### Matching a target bulk modulus within a set of crystals that contain sulfur

We search 8 crystals that contain sulfur for a crystal with a bulk modulus of 66.87 GPa, accepting deviations up to 1.00 GPa. Each candidate is calculated separately with PBEsol in the unnamed code.

The table below gives, for each candidate, the mean nearest-neighbour distance obtained in earlier calculations.

```
candidate          mean nearest-neighbour distance (Å)
SnPb3S4 (Pm-3m)                                 2.9349
Cd2SO (P4/mmm)                                  2.5010
Mg2Zn5Te6S (R3m)                                2.5920
Cd6Te3Se2S (P31m)                               2.6326
Cu2GeTeS2 (Imm2)                                2.3145
Cu2GeSe2S (Imm2)                                2.3043
Zn3Be2SeS4 (R3m)                                2.1980
Zn5TeSeS3 (R3m)                                 2.3681
```

Earlier results for crystals that contain sulfur show that those with a larger mean nearest-neighbour distance mostly have a lower bulk modulus, and this guides the choice of the next candidate. For Cu2GeSe2S, with which the search opens, the result is 74.70 GPa. This is too high, so the next candidate should have a larger mean nearest-neighbour distance. We choose Zn5TeSeS3, whose mean nearest-neighbour distance is 2.3681 Å, and obtain 67.48 GPa. Since the value falls inside the tolerance, the search ends here with this crystal as the one sought.